For SiO2 (rutile), we looked for the biaxial strain in the (100) plane at which the density was 4.357 g/cm³, give or take 0.007 g/cm³. We ran LDA in GPAW at one setting after another. We could only run calculations at -1.6, -0.8, 0, +0.8 and +1.6 %, so we limited the search to these settings.

As a starting point we chose 0 %. The result was 4.283 g/cm³. We were too low at this stage. Since stretching a crystal usually lowers its density, we moved to -1.6 %, on the side that should correct this. That run gave 4.356 g/cm³. This met the target of 4.357 g/cm³ within the tolerance, so we stopped.